Which of the crystals that contain nitrogen has the density we want

Here there are 14 crystals that contain nitrogen, and the goal is the one whose density comes to 9.53 g/cm³, within 0.30 g/cm³. Each candidate is calculated separately with PET-OMat-S, using UPET.

For every candidate the mean atomic mass is already known, and here it is:

<table>
<tr><th>candidate</th><th>mean atomic mass (u)</th></tr>
<tr><td>Ta4N5 (I4/m)</td><td>88.20</td></tr>
<tr><td>Al7GaN8 (P4/mmm)</td><td>23.17</td></tr>
<tr><td>Li2Cd2PN (R3m)</td><td>47.28</td></tr>
<tr><td>ZrWN2 (Pmma)</td><td>75.77</td></tr>
<tr><td>ScAlInN3 (I4mm)</td><td>38.13</td></tr>
<tr><td>Ta3NbN4O4 (P1)</td><td>62.98</td></tr>
<tr><td>TaNbVC2N (Pm)</td><td>60.47</td></tr>
<tr><td>Zr4BS2N (P-3m1)</td><td>56.73</td></tr>
<tr><td>B3SbAsN (P3m1)</td><td>40.52</td></tr>
<tr><td>Al3GaB2N6 (P3m1)</td><td>21.36</td></tr>
<tr><td>Mn2Co2N (P4/mmm)</td><td>48.35</td></tr>
<tr><td>TiWN (Pmn2_1)</td><td>81.90</td></tr>
<tr><td>Zr2MoN3 (P-3m1)</td><td>53.40</td></tr>
<tr><td>YScB2N4 (P2/m)</td><td>26.44</td></tr>
</table>

Among earlier results for crystals that contain nitrogen, those with a higher mean atomic mass mostly have a higher density, so that is what guides the choice here.

The first candidate is Al7GaN8, with a density of 4.48 g/cm³. The value is too low. The next choice is therefore TaNbVC2N, which has a higher mean atomic mass of 60.47 u, and its result is 8.93 g/cm³. Drawing a straight line through the last two points, the target should sit near a mean atomic mass of 65.50 u. The closest remaining candidate is Ta3NbN4O4, at 62.98 u, which gives 9.56 g/cm³. So the search stops here, since this crystal is the one we were after, found after three runs.